We are looking for a formation energy of 0.28 eV/atom, within 0.04 eV/atom, among 11 crystals that contain boron. The formation energy is calculated for one crystal at a time, with PBE+D3(BJ) in VASP. The table below lists the mean nearest-neighbour distance of each candidate, known from earlier calculations.

```
candidate,structure,mean nearest-neighbour distance (Å)
Al2B4P3N3,Cm,1.6405
ScB2As3,P-3m1,2.2063
InB5N6,Amm2,1.4964
Ga2B4AsN5,P3m1,1.7204
In3B5Sb8,P3m1,2.3885
Al4B4Sb3AsN4,P-6m2,1.9492
BSbP2,P-3m1,2.1078
BPTe4,I222,2.3176
AlB3As4,P-6m2,2.0762
B7SbN8,P-6m2,1.6074
AlB5P6,Amm2,1.8815
```

This trend holds for crystals that contain boron in earlier results: a larger mean nearest-neighbour distance mostly comes with a higher formation energy. It helps us decide which candidate to try.

First up is Al2B4P3N3, with a result of −0.34 eV/atom.

This is too low, so a crystal with a larger mean nearest-neighbour distance is chosen next: BSbP2, with a mean nearest-neighbour distance of 2.1078 Å. It gives 0.03 eV/atom.

Being below the target, the result points to a larger mean nearest-neighbour distance. For BPTe4 (mean nearest-neighbour distance 2.3176 Å), the calculation gave 0.31 eV/atom.

This crystal meets the target, and we have found it after three runs.